It was to be found which of 11 crystals of space group Pmc2_1 that contain silicon reaches a density of states near the Fermi level of 0.35 states/eV per atom, within 0.01 states/eV per atom. For this, the candidates were calculated one at a time with LDA, using SIESTA 5.4.2. All structures used here had first been relaxed with PBEsol. The candidates are listed below together with their mean atomic mass, known from before.

| candidate | mean atomic mass (u) |
|---|---|
| HfPtSi2 | 107.44 |
| TiPdSi2 | 52.61 |
| NiPtSiGe | 88.62 |
| CoNiSi2 | 43.45 |
| PtIrSi2 | 110.87 |
| NiPdSi2 | 55.32 |
| NiPtSi2 | 77.49 |
| CoPtSi2 | 77.55 |
| ScVSi2 | 38.02 |
| CoNiSiGe | 54.59 |
| PtIrSiGe | 122.00 |

The candidates were chosen with the help of earlier results for crystals of space group Pmc2_1 that contain silicon, in which a higher mean atomic mass mostly goes together with a lower density of states near the Fermi level. The search was started with CoNiSi2, which gave 0.33 states/eV per atom. Too low, so the search moved to a lower mean atomic mass, choosing ScVSi2 at 38.02 u. It gave 0.35 states/eV per atom. The tolerance is met, so this is the crystal that was being looked for.